The question is which pressure brings the mean nearest-neighbour distance of AlGa6SbAs6 (Cm) to 2.4407 Å, within 0.0040 Å. Calculations with PBEsol in GPAW 26.7.0 answer it. The set of possible settings is limited to 0, 1, 2 and 4 GPa.

Starting at 0 GPa yields 2.4734 Å. So far the result is too high. Since pressure usually brings the atoms closer together, the next setting is 2 GPa. It gave 2.4515 Å. The last step went the right way, but not far enough. The next run goes further, to 4 GPa. It gives 2.4320 Å. Settings 2 GPa and 4 GPa are neighbours. Their results enclose 2.4407 Å. Neither is within the tolerance. The nearest result belongs to 4 GPa: 2.4320 Å. A linear estimate gives about 3.1 GPa.